## Biaxial strain in the (001) plane needed for a chosen density in Al3GaIn2N6 (Cm)

Target: a density of 5.381 g/cm³ for Al3GaIn2N6 (Cm), within 0.020 g/cm³. Setting: biaxial strain in the (001) plane. Method: MACE-MPA-0 in MACE 0.3.16. For this, the options are -3.6, -2.4, -1.2 and 0 %, with nothing outside that list.

At 0 %, the first result is 5.184 g/cm³. The current value is too low. It is known that stretching a crystal usually lowers its density, so -2.4 % is the sensible next setting. It gives 5.342 g/cm³. Right direction, but still short of the target. The next run is further along, at -3.6 %, and gives 5.427 g/cm³. None of the available settings works. Results for -3.6 % and -2.4 % lie on either side of 5.381 g/cm³, and there is no setting in between. Of the two, -2.4 % is closer at 5.342 g/cm³, and a straight-line estimate reaches 5.381 g/cm³ at about -3.0 %.